The maximum zone-centre phonon frequency without LO shift of crystals of two elements: a search for a target value

We have 8 crystals of two elements. We want one with a maximum zone-centre phonon frequency without LO shift of 403.57 cm⁻¹, give or take 10.00 cm⁻¹. Each candidate is calculated in turn, using vdW-DF-C09 in SIESTA 5.4.2.

Before we start, here is the volume per atom of each candidate, taken from earlier calculations.

\begin{tabular}{lrr}
\hline
candidate & structure & volume per atom (Å³) \\
\hline
CrBr2 & rutile & 24.462 \\
SiGe & NiAs type & 18.320 \\
TaS2 & CdI2 type & 18.439 \\
Mg3Bi2 & P-3m1 & 28.176 \\
NbP & WC type & 15.773 \\
Sn5C3 & P-43m & 20.680 \\
AuBr & P4\_2/ncm & 26.357 \\
Ge3C & P3m1 & 17.584 \\
\hline
\end{tabular}

Here a rule from crystals of two elements helps. As the volume per atom goes up, the maximum zone-centre phonon frequency without LO shift mostly goes down in these crystals. We choose accordingly.

We begin with CrBr2. Its calculated maximum zone-centre phonon frequency without LO shift is 220.73 cm⁻¹.

With the result below the target, the search moved to Ge3C, whose volume per atom is smaller at 17.584 Å³, and obtained 602.35 cm⁻¹.

Fit a straight line to the last two points. The target falls at a volume per atom of roughly 21.167 Å³. We pick Sn5C3 (20.680 Å³), the nearest one left. We get 471.28 cm⁻¹.

The search is over, and it found no match. Keep in mind what the rule told us. The wanted volume per atom lies between 20.680 Å³ and 24.462 Å³. Every untried candidate falls outside this range. For reference, Sn5C3 gave the closest result, 471.28 cm⁻¹.